We have 11 crystals of space group Cc and want one whose formation energy is −0.48 eV/atom, plus or minus 0.04 eV/atom. One candidate at a time, we calculate it with PBEsol in GPAW.

We can start from what earlier calculations tell us, namely the volume per atom of each candidate:

```
candidate,volume per atom (Å³)
Cu2SnS3,19.65
SiO2,15.34
GaCuSeS,20.08
SnCO4,11.92
Na4GeO3,15.36
Cd4SiS6,22.56
InCuSeS,22.39
AlCuSeS,19.72
BaAsBr,33.21
Na4CuO3,14.33
Zn4SiS6,19.21
```

For crystals of space group Cc, the volume per atom and the formation energy have mostly risen together in earlier results: a larger volume per atom, a higher formation energy. That tells us where to look next.

For the first run we take GaCuSeS and get −0.54 eV/atom. Too low. We go to a larger volume per atom and take InCuSeS, whose volume per atom is 22.39 Å³. That gives −0.47 eV/atom. That meets the target of −0.48 eV/atom within the tolerance, so this crystal is the answer. The search took two runs.